Target: a mean nearest-neighbour distance of 2.474 Å, within 0.020 Å. Candidates: 13 crystals of space group R-3m that contain ruthenium. Method: PET-OMat-S in UPET, one candidate per run.

Known values of the mean atomic mass for all candidates are given in the following table.

| candidate | mean atomic mass (u) |
|---|---|
| Cu4Ru | 71.05 |
| Al4NiRu | 44.62 |
| ZrMn2Ru4Mo | 87.67 |
| Li3Ni3RuO8 | 28.40 |
| RhRu | 101.99 |
| La2Al3Ru | 76.64 |
| Li3PdRu3O8 | 37.23 |
| IrRu3 | 123.86 |
| MnAl2Pt4Ru | 123.79 |
| RhRu4 | 101.44 |
| FeRu | 78.46 |
| Ru2N | 72.05 |
| Al4CoNi2Ru | 48.16 |

Among crystals of space group R-3m that contain ruthenium, a higher mean atomic mass has mostly been found together with a larger mean nearest-neighbour distance in earlier results. This trend is used to select candidates.

First run: La2Al3Ru, with a mean nearest-neighbour distance of 2.958 Å. Since the value is above the target, Li3PdRu3O8 is chosen next for its lower mean atomic mass of 37.23 u. It yields 2.082 Å. The linear estimate is a mean atomic mass of about 54.87 u. Among the candidates not yet calculated, Al4CoNi2Ru is closest with 48.16 u. It gives 2.487 Å. This meets the target of 2.474 Å, so the search ends with this crystal after three runs.